At which strain along [001] under uniaxial stress does the volume per atom of NiPtSiGe (Pmc2_1) reach 14.201 Å³, within 0.005 Å³? This is answered here by calculations with PET-MAD-S 1.6 in UPET. Keep in mind that runs exist only for 0, +1, +2 and +3 %, so the answer must be one of these settings.

At +2 %, the starting point, the result is 14.268 Å³. The value so far is too high. Since stretching a crystal usually gives it more volume, the next setting to try is +1 %, which gives 14.234 Å³.

From the last two runs, a linear estimate places the target at roughly 0.0 %. The next run is at 0 %, the closest available setting, and yields 14.201 Å³. Since this lies within the tolerance, the search is finished.